# Volume per atom across crystals that contain aluminium: progress toward a match

We set out to find which of 15 crystals that contain aluminium has a volume per atom of 10.599 Å³, within 0.500 Å³, calculating the volume per atom with MACE-MPA-0 in MACE 0.3.16 for one candidate at a time. The table below gives the mean atomic mass of each candidate, which was known before the search began.

| candidate | structure | mean atomic mass (u) |
|---|---|---|
| TaAlGe2O6 | P4/mmm | 45 |
| Al2Ga2InAs2P3 | Cm | 55 |
| YAlN2 | P4/nmm | 36 |
| AlIn2BN4 | I-4 | 40 |
| AlBN2 | P-4m2 | 16 |
| La2ScAlO6 | P2_1/c | 45 |
| Al3GaPN3 | P3m1 | 28 |
| AlCoCuIr | F-43m | 85 |
| GaAl3N4 | Amm2 | 26 |
| Al2GaAs2P | I-4m2 | 51 |
| Al8Co3Cu3Pt2 | Pmm2 | 61 |
| Al3Ga2InAs6 | P31m | 65 |
| AlN | wurtzite | 20 |
| Al4Bi3AsO12 | R3m | 50 |
| AlAu | CsCl type | 112 |

The selection was guided by the trend seen earlier for crystals that contain aluminium, in which a higher mean atomic mass mostly comes with a larger volume per atom.

1. Our starting point was Al3GaPN3, for which the calculation gave 12.752 Å³.
2. That was higher than wanted, so the search continued with AlBN2, which has a lower mean atomic mass at 16 u. Its result was 8.146 Å³.
3. Drawing a straight line through the two most recent results points to a mean atomic mass of roughly 22 u. Among the candidates left, AlN lies closest, at 20 u, and its calculation returned 10.677 Å³.

That matches the target of 10.599 Å³, and the search was complete.